## Setting the mean nearest-neighbour distance of GaInN2 (Cm) through the biaxial strain in the (010) plane

The goal is a mean nearest-neighbour distance of 1.984 Å for GaInN2 (Cm), within 0.002 Å. We look for the biaxial strain in the (010) plane that gives it. The runs use PBEsol in VASP. The catch is that runs exist for -1.2, 0, +1.2 and +2.4 % and for nothing in between.

We start at 0 %. The result is 1.995 Å.

The value came out too high. What we know is that stretching a crystal usually moves its atoms apart. So −1.2 % is the sensible next step. It gives 1.984 Å.

That does it. At −1.2 % we get 1.984 Å, which counts as 1.984 Å. We needed two runs.